Task: find the pressure at which NbN (WC type) has a mean nearest-neighbour distance of 2.209 Å ± 0.001 Å, using PBEsol in Quantum ESPRESSO. Calculations are limited to the settings 0, 3, 6, 9 and 12 GPa.

Starting point: 6 GPa, giving 2.203 Å.

So far the result is too low, and pressure usually brings the atoms closer together. The search therefore moves to 0 GPa and obtains 2.215 Å.

A straight line through the last two runs reaches the target near 3.0 GPa. The nearest available setting is 3 GPa, which gives 2.209 Å.

The result is close enough to 2.209 Å, and the search ends here.